At which strain along [0001] under uniaxial stress does the density of Co3Cu2 (P-3m1) reach 8.77 g/cm³, within 0.01 g/cm³? We answer this with MEAM calculations in LAMMPS 22 Jul 2025. The available settings are 0, +1.2, +2.4 and +3.6 %. No other settings can be run.

The first run, at +3.6 %, gives 8.71 g/cm³.

The value so far is too low. Since stretching a crystal usually lowers its density, the next setting is +1.2 %. It gives 8.83 g/cm³.

A linear estimate from the last two runs puts the target near +2.4 %. We run at +2.4 %, the closest setting, and get 8.77 g/cm³.

That is close enough to 8.77 g/cm³. No further runs are needed.